At which pressure does the lattice parameter a of CF4 (C2/c) equal 8.5017 Å, within 0.0400 Å? Calculations with HSE06+D3 in VASP settle it. The search is limited to 0, 2, 4, 6 and 8 GPa. Runs cannot be made at any other setting.

The search starts at 8 GPa. The result is 7.7486 Å.

The value so far is too low. It is known that pressure usually shortens the lattice parameters. The next setting is therefore 6 GPa. It gives 7.8433 Å.

The target is still ahead in the same direction. The next setting is 2 GPa. It yields 8.1201 Å.

The value moved toward the target but stopped short. So the next run goes further, to 0 GPa. The result is 8.5148 Å.

The target is met. The search ends here, after four runs.